**Looking through crystals that contain indium for the longitudinal speed of sound we are after**

Here is the question. Which of these 12 crystals that contain indium has a longitudinal speed of sound of 4.4 km/s, within 0.1 km/s? We calculate the longitudinal speed of sound one candidate at a time, with LDA in CP2K.

The mean atomic mass is available for all candidates. Here are the values:

```
candidate,structure,mean atomic mass (u)
GaIn3Sb2As2,Pmm2,100.94
ScInCu2O4,C2/m,43.86
In2Te5,I4/m,123.95
Al2InBiAs2,P3m1,87.93
Ga2InBiO6,P-3m1,55.92
InBSb2,P-4m2,92.29
GaIn2AsP2,I-4m2,72.71
InTlS2,P6_3/mmc,95.83
AlInAsP,Pmm2,61.92
AlInSbN,R3m,69.39
InSb,zinc blende,118.29
AlInSbAs,P3m1,84.62
```

Earlier results give us a hint for crystals that contain indium. Those with a higher mean atomic mass mostly have a lower longitudinal speed of sound. We let this guide the choice.

We calculate InTlS2 first and get 3.7 km/s.

Below target. We go to GaIn2AsP2, with its lower mean atomic mass of 72.71 u, and get 4.9 km/s.

The last two results define a straight line. That line reaches the target near a mean atomic mass of 82.34 u. So we take AlInSbAs, at 84.62 u, and get 4.4 km/s.

This meets 4.4 km/s within the tolerance. So the search has found its crystal.